A search among crystals of space group P-6m2 that contain selenium for a prescribed band gap

Objective: one of 10 crystals of space group P-6m2 that contain selenium with a band gap of 0.75 eV, to within 0.04 eV. Method: PBE+D3 in Quantum ESPRESSO, one candidate per run. Geometries were taken from a preceding PBE+D3(BJ) relaxation. Known values of mean atomic mass for all candidates are as follows.

| candidate | mean atomic mass (u) |
|---|---|
| Al4Se3S | 47 |
| GaSe | 74 |
| GaInTeSe | 98 |
| MgCuSe2 | 61 |
| InHgSeS | 107 |
| In4Se3S | 91 |
| InSe | 97 |
| Ga4Se3S | 68 |
| Ga2SeS | 63 |
| GaTlTeSe | 120 |

For crystals of space group P-6m2 that contain selenium, a smaller band gap is mostly found together with a higher mean atomic mass, according to earlier results. Candidates are chosen accordingly. For Ga2SeS, the first candidate, the calculated band gap is 1.03 eV. Since the result is too high, the next candidate has a higher mean atomic mass. GaSe, with 74 u, gives 0.78 eV. The crystal therefore matches the target of 0.75 eV within tolerance, after two runs.